To find the thickness of a film with (110) faces that brings the mean nearest-neighbour distance of MgIn (P4/mmm) to 3.1701 Å (within 0.0003 Å), I ran a series of MACE-MPA-0 calculations in MACE. My runs are limited to 6.9, 9.3, 11.6 and 13.9 Å, with nothing in between.

First I tried 9.3 Å. That gives 3.1627 Å.

That is too low, and one run doesn't tell me which way to go, so I made a second run at 6.9 Å. It gives 3.1611 Å.

That step went the wrong way, so I tried 13.9 Å, on the other side. It gives 3.1710 Å.

The results at 9.3 Å and 13.9 Å are on either side of the target, so I picked 11.6 Å in between and got 3.1702 Å.

This is close enough to 3.1701 Å, so no further runs were needed.